## Share of Zr replaced by Hf required for a specified density in Zr3Ti4NbSi8 (Pmm2)

This memo records a search for the share of Zr replaced by Hf at which Zr3Ti4NbSi8 (Pmm2) has a density of 5.8 g/cm³, within 0.1 g/cm³, using PBE in VASP 6.6.1. Runs are available only at the following settings: 0, 33.3, 66.7 and 100 %.

A first calculation at 66.7 % returns 6.2 g/cm³. The result is above the target. A second run at 0 % is needed to see which way to go, and it gives 5.0 g/cm³. Drawing a straight line through the last two points puts the target near 44 %. The run at 33.3 %, the closest available setting, gives 5.6 g/cm³. The results for the adjacent settings 33.3 % and 66.7 % enclose 5.8 g/cm³, yet each lies outside the tolerance. The closest result belongs to 33.3 % and amounts to 5.6 g/cm³. Joining the two results by a straight line gives an estimate of about 44 % for the target.

The following table records each run described above, in the order performed.

<table>
<tr><th>share replaced (%)</th><th>density (g/cm³)</th></tr>
<tr><td>66.7</td><td>6.2</td></tr>
<tr><td>0</td><td>5.0</td></tr>
<tr><td>33.3</td><td>5.6</td></tr>
</table>